# Screening crystals that contain caesium for a chosen formation energy

The question was which of 11 crystals that contain caesium came to a formation energy of -1.20 eV/atom, within 0.09 eV/atom. Candidates were calculated one after the other with LDA in GPAW.

For each candidate the volume per atom had been calculated before. The table gives these values.

| candidate | volume per atom (Å³) |
|---|---|
| CsW2O6 (Fd-3m) | 14.8 |
| CsPbIBr2 (P4/mmm) | 41.2 |
| CsCl (CsCl type) | 31.2 |
| CsTlCl3 (Fm-3m) | 31.3 |
| Cs2TlFeF6 (Fm-3m) | 18.0 |
| CsLaS2 (R-3m) | 30.6 |
| Cs4BaNa7 (P-3m1) | 50.8 |
| CsAlS2 (Fd-3m) | 31.4 |
| Cs2SnPbI6 (Pmc2_1) | 40.6 |
| CsMgAgSe2 (P-4m2) | 29.1 |
| CsPtGe3 (I4mm) | 21.6 |

Earlier results for crystals that contain caesium showed that those with a larger volume per atom mostly had a higher formation energy. This guided the choice of candidates. First candidate: Cs2TlFeF6. Its formation energy came out as -2.52 eV/atom. Result too low. Moved to a larger volume per atom with CsAlS2 (31.4 Å³): -1.16 eV/atom. That matched the target of -1.20 eV/atom within the tolerance, and the search among crystals stopped here.